This search asks which of 10 crystals of space group Cm reaches a formation energy of -0.3866 eV/atom, within 0.0900 eV/atom. We use PBE in Quantum ESPRESSO 7.5 and calculate one candidate at a time.

Before starting, it helps to look at the volume per atom of the candidates, which earlier calculations have already provided.

```
candidate      volume per atom (Å³)
Na2LiC3N3O3                   14.09
MgZn3O4                       12.32
ZrSnPb2O6                     14.70
Sb4As2PNF2                    23.60
LiSiGeN3                      10.65
Hf2Si2SO7                     12.58
MgCd2Co3O6                    13.37
AlIn5N6                       14.99
Al2Ga2InAs2P3                 22.92
Mg3BeO4                       10.83
```

Earlier results for crystals of space group Cm show that those with a larger volume per atom mostly have a higher formation energy. We used this to guide our choice of candidates.

The first candidate is LiSiGeN3, and its formation energy comes out as -0.7299 eV/atom. Since we are below the target, we look for a larger volume per atom. For Hf2Si2SO7 it is 12.58 Å³, and the result is -2.7876 eV/atom. Against the rule of thumb, Hf2Si2SO7 takes us further from the target. The volume per atom is clearly not the whole story, but the search goes on. We need to bring the value up, so the next crystal should have a larger volume per atom. We pick Sb4As2PNF2 (23.60 Å³) and get -0.3450 eV/atom. This is the crystal we were looking for, so the search ends here after three runs.